Determination of the strain along [001] under uniaxial stress at which PbTe (rock salt) attains a target volume per atom

The question addressed was at which strain along [001] under uniaxial stress the volume per atom of PbTe (rock salt) attains 36.393 Å³, within 0.060 Å³. It was answered by revPBE calculations performed with GPAW. The accessible settings are restricted to -2, -1, 0, +1 and +2 %, and no runs are possible at any other value.

The starting point was 0 %, for which 36.191 Å³ was found.

A value that is too low has been obtained up to this point. Since stretching a crystal usually gives it more volume, the setting +2 % is selected next, and the result is 36.828 Å³.

Drawing a straight line through the last two points yields about +0.6 % for the target. The next run was therefore performed at +1 %, giving 36.510 Å³.

No setting reaches the target within the tolerance. The target of 36.393 Å³ lies between the results for the neighbouring settings 0 % and +1 %, but neither result is close enough. The closest is obtained with +1 %, at 36.510 Å³. A straight line between the two results reaches the target at about +0.6 %.

All runs described above are listed in the table below in the order in which they were performed.

```
strain (%)  volume per atom (Å³)
0                         36.191
2                         36.828
1                         36.510
```